## Working out the thickness of a film with (110) faces needed for a given mean nearest-neighbour distance in GaAs (zinc blende)

We wanted to find the thickness of a film with (110) faces at which GaAs (zinc blende) had a mean nearest-neighbour distance of 2.3960 Å, give or take 0.0030 Å. For that we ran r2SCAN in GPAW. Only the settings 4, 8, 12.1 and 16.1 Å are admissible for the calculations.

At 8 Å, the starting point, the calculation gave 2.4394 Å. Since the result was too high and one run said nothing about the direction, the next run went at 4 Å. It came out at 2.3958 Å. That fell inside the tolerance, and we were done after two runs.